**Matching a desired effective hole mass across crystals of space group I2_12_12_1 that contain sulfur**

Among 9 crystals of space group I2_12_12_1 that contain sulfur, we searched for one with an effective hole mass of 1.04 mₑ, within 0.03 mₑ, calculating one candidate at a time with VASP at the r2SCAN level.

Table entries below give the band gap of each candidate as known from earlier calculations.

```
candidate  band gap (eV)
HfSnS4             0.871
InAgSeS            0.620
GaAgSeS            1.221
Cd2SeS             1.238
TiSeS              1.307
CuBSeS             1.849
InAgTeS            0.675
AlAgSeS            2.079
SnSeS              2.005
```

In earlier results for crystals of space group I2_12_12_1 that contain sulfur, crystals with a larger band gap mostly had a larger effective hole mass as well, which guides the selection here.

The first candidate is CuBSeS, with a calculated effective hole mass of 0.66 mₑ. With the result below the target, we turned to AlAgSeS, whose band gap of 2.079 eV is larger, and found 1.04 mₑ. Since this lies within the tolerance, this crystal is the one that was looked for, and two runs were needed in all.